The task is to find the biaxial strain in the (0001) plane at which AlInP2 (P3m1) has a mean nearest-neighbour distance of 2.450 Å, within 0.001 Å, using GFN1-xTB in tblite 0.8.0. Calculations are available only at -1.6, -0.8, 0, +0.8 and +1.6 %.

A first run at 0 % yields 2.437 Å.

+1.6 % comes next and gives 2.450 Å. It was chosen because the value so far is too low and stretching a crystal usually moves its atoms apart.

That lies close enough to the target of 2.450 Å, and the search stops here.